The question now is at which strain along [110] under uniaxial stress the transverse strain of MnSi (P2_13) reaches −0.346 %, to within 0.050 %. I answer it with MACE-MPA-0 calculations in MACE 0.3.16. For this question I work with the settings -2.4, -1.2, +1.2 and +2.4 % only, because those are the ones at which a run can be done.

I begin at −2.4 %, which gives 0.536 %. So far the result is too high, and I know that a crystal that is stretched in one direction usually shrinks across it. That points me to −1.2 %. It gives 0.263 %.

The linear estimate from the last two runs is about +1.5 %. The nearest setting I can use is +1.2 %, and there I obtain −0.251 %. I have not gone far enough yet, although the direction is right. At +2.4 % I get −0.497 %. I end the search without a match. Settings +1.2 % and +2.4 % bracket −0.346 %, yet both miss it by more than the tolerance. I report +1.2 %, the closer one, with −0.251 %, and note that linear interpolation puts the target near +1.7 %.